At which share of La replaced by Y does the volume per atom of LaAlO3 (cubic perovskite) come to 10.7 Å³, within 0.1 Å³? This is answered by PBE calculations carried out in VASP. Runs are restricted to 0, 25, 50, 75 and 100 %, and no other settings can be used.

Starting at 100 %, the result is 10.2 Å³.

With the end of the range already tried and found too low, the remaining settings all lay on one side. Of these, 50 % was chosen next. It gave 10.7 Å³.

The target of 10.7 Å³ is thus met within the tolerance, and the search is concluded after two runs.